### SnSiO4 (I-4) and strain along [001] under uniaxial stress: a step-by-step search for a wanted volume per atom

The task is to find the strain along [001] under uniaxial stress at which SnSiO4 (I-4) has a volume per atom of 17.761 Å³, give or take 0.009 Å³. We use PBEsol in VASP and try one setting after another. Only -3.6, -2.4, -1.2 and 0 % are available as settings for the runs, and any answer must be chosen from among them.

At 0 %, the starting point of the search, the result is 17.870 Å³.

Since the result so far is too high and since stretching a crystal usually gives it more volume, the sensible next step is -1.2 %. Running it gives 17.817 Å³.

If we draw a straight line through the two most recent results, it meets the target near -2.5 %. We therefore run at -2.4 %, the closest available setting, and get 17.758 Å³.

This is close enough to 17.761 Å³ to count as a match, so no further runs are needed. In total we made three runs.